The pressure is sought at which BaTiS3 (P6_3/mmc) has a density of 4.45 g/cm³, within 0.02 g/cm³, using calculations with PBE in VASP. No settings other than 0, 1.5, 3, 4.5 and 6 GPa were accessible to the calculations.

The first run, at 0 GPa, gives 3.98 g/cm³. Since pressure raises the density and the present value is too low, 1.5 GPa is the natural next setting. It yields 4.11 g/cm³. Drawn through the last two runs, a straight line meets the target at about 5.4 GPa. The next run is at 6 GPa, the nearest setting, and gives 4.44 g/cm³. This falls within the tolerance, which concludes the search.